Selecting from films with (0001) faces by work function

Among 15 films with (0001) faces, we looked for a work function of 3.480 eV, within 0.050 eV. The work function was computed with PBEsol in VASP for one candidate at a time.

The table below lists the mean nearest-neighbour distance of each candidate from earlier calculations.

| candidate | crystal structure | film | mean nearest-neighbour distance (Å) |
|---|---|---|---|
| Zr3Ti2(0001) | – | 13 Å, Ti at the surface | 2.9411 |
| Sc(0001) | hcp | 12.7 Å | 3.1244 |
| CrMoSn4(0001) | – | 10 Å, Mo at the surface | 2.7697 |
| Ta5Al6Co9(0001) | – | 10 Å, Al at the surface | 2.4659 |
| Li2Mg(0001) | – | 15 Å, Mg at the surface | 3.0574 |
| InC(0001) | P6_3/mmc | 5.0 Å | 2.2165 |
| VSi2(0001) | P6_422 | 4.2 Å | 2.4277 |
| AlMoSi(0001) | P3_212 | 8.8 Å | 2.5444 |
| Mn3Sn(0001) | P6_3/mmc | 8.5 Å | 2.5157 |
| Ni3Sn(0001) | P6_3/mmc | 6.3 Å | 2.5250 |
| In2Pt3(0001) | P6_3/mmc | 20.6 Å | 2.7290 |
| Lu(0001) | hcp | 10.7 Å | 3.3071 |
| In3Ni2(0001) | P-3m1 | 21.1 Å | 2.6184 |
| AgPd2(0001) | – | 7 Å, Pd at the surface | 2.7822 |
| Sb(0001) | R-3m | 14.7 Å | 2.9242 |

We guided the choice by a trend seen in earlier results for films with (0001) faces. Those with a larger mean nearest-neighbour distance mostly show a smaller work function.

The first calculation, for VSi2(0001), gives 4.384 eV. To lower the result, we chose Zr3Ti2(0001), whose mean nearest-neighbour distance is larger (2.9411 Å). This gives 3.981 eV. The result exceeds the target. Lu(0001), with its larger mean nearest-neighbour distance of 3.3071 Å, gives 3.450 eV. The result is within the tolerance, so the search ends with this crystal after three runs.